Locating the pressure that yields a desired lattice parameter a for ReAsF (P-6m2)

We determine the pressure at which ReAsF (P-6m2) attains a lattice parameter a of 2.8367 Å to within 0.0006 Å, using optB86b-vdW in VASP 6.6.1. Calculations are available only at 0, 0.5, 1 and 1.5 GPa.

The first run, at 1 GPa, gives 2.8329 Å. The value obtained so far is too low. It is known that pressure usually shortens the lattice parameters, so the search moves to 0.5 GPa and obtains 2.8370 Å.

After two runs, 0.5 GPa satisfies the target with a value of 2.8370 Å. Exactly 2.8367 Å would follow at approximately 0.537 GPa, by interpolation between runs.